**Finding the biaxial strain in the (001) plane that gives BaTi2PbO6 (Pmm2) a target strain normal to the plane**

This workflow looks for the biaxial strain in the (001) plane that brings the strain normal to the plane of BaTi2PbO6 (Pmm2) to 5.968 %, with a tolerance of 1.000 %. The calculations use PBEsol in VASP. Calculations are possible at -3, -1.5, +1.5 and +3 %. Settings in between these values are not covered.

The first run, at -1.5 %, gives 3.447 %. A result that is too low can be corrected with a known relation, namely that a crystal that is stretched in a plane usually gets thinner across it. Following it, the search continues at -3 %, which gives 9.307 %. Since -3 % and -1.5 % are neighbours among the available settings and their results bracket 5.968 % without either being within the tolerance, no setting satisfies the search. The best available is -1.5 %, at 3.447 %. Linear interpolation gives about -2.1 % for the target.